I want to find which of 14 crystals of space group C2 has a Young's modulus of 357.9 GPa, within 8.0 GPa. I calculate the Young's modulus for one candidate at a time with PET-OMat-S in UPET 0.3.1. Listing the volume per atom of each candidate, taken from calculations done before:

| candidate | volume per atom (Å³) |
|---|---|
| Zn2Ge2As3P | 22.73 |
| ZrHfMo2N4 | 10.89 |
| Al2Ga3In3P8 | 22.78 |
| Si3GeSn2N8 | 11.80 |
| ZnCuAgSnSe4 | 25.49 |
| Si3Ge5Pb2 | 25.72 |
| Al3Mo3Si2Ge | 14.66 |
| Ag3Au2Pt | 17.32 |
| SiGe3Sn6Pb2 | 32.80 |
| Zn2Pb2As3P | 26.89 |
| Cu2B2SeS3 | 14.89 |
| Zr3HfSi6Ge2 | 17.04 |
| V2MnCdO7 | 14.16 |
| Zn2Sn2As3P | 25.51 |

For crystals of space group C2, earlier results suggest that when the volume per atom is larger, the Young's modulus is mostly lower. That guides my next pick.

1. Starting with Cu2B2SeS3, I get a Young's modulus of 147.1 GPa.
2. That is too low, so next is a crystal with a smaller volume per atom: ZrHfMo2N4, at 10.89 Å³. It gives 357.6 GPa.

Close enough to 357.9 GPa. This is the one.